Goal: find the number of layers at which the minimum direct gap of SnS2 (CdI2 type) reaches 2.375 eV, within 0.007 eV. Calculations with HSE03 in VASP answer this. Geometries come from an earlier relaxation with PBE+D3(BJ). The settings open to us are limited to 1, 2, 3 and 4 layers.

The first run, at 1 layer, gives 2.494 eV. 2 layers comes next, because the first run, made at an extreme setting, gave too high a value and left settings on one side only. Result: 2.379 eV. The search ends with this run, as the result lies within the tolerance.